# Matching a set density among crystals that contain tellurium

Target: a density of 6.68 g/cm³, within 0.20 g/cm³, among 14 crystals that contain tellurium. Candidates are run one by one with LDA in ABINIT.

Known mean atomic masses of the candidates:

\begin{tabular}{lrr}
\hline
candidate & structure & mean atomic mass (u) \\
\hline
HfTeS & P3m1 & 112.7 \\
InTe & CsCl type & 121.2 \\
LaTe & rock salt & 133.3 \\
ZrSnTe & P4/nmm & 112.5 \\
BiTeBr & P3m1 & 138.8 \\
SnTe & zinc blende & 123.2 \\
MoTe2 & P6\_3/mmc & 117.0 \\
BiTe3 & R3m & 147.9 \\
TiTe2 & CdI2 type & 101.0 \\
PtTeSe & P3m1 & 133.9 \\
TiTeSe & P3m1 & 84.8 \\
SiTe2 & CdI2 type & 94.4 \\
PbTe & rock salt & 167.4 \\
PtTe2 & CdI2 type & 150.1 \\
\hline
\end{tabular}

Earlier results show a pattern for crystals that contain tellurium. Those with a higher mean atomic mass mostly also have a higher density, which guides the next pick.

1. The search starts with PtTeSe, which gives 10.40 g/cm³.
2. That is too high, so a crystal with a lower mean atomic mass is next: TiTeSe, at 84.8 u. It gives 6.27 g/cm³.
3. Joining the last two results by a straight line points to a mean atomic mass of about 89.7 u. Among the rest, SiTe2, at 94.4 u, is closest. Its result is 6.08 g/cm³.
4. SiTe2 goes the wrong way despite its mean atomic mass. Other factors count too, and the search continues. To bring the value up, ZrSnTe follows, whose mean atomic mass of 112.5 u is higher. Result: 8.07 g/cm³.
5. On a straight line through the last two points, the target lies near a mean atomic mass of 99.9 u. TiTe2 (101.0 u) is nearest and yields 6.79 g/cm³.

This is the crystal the search was for, and no further candidate is checked.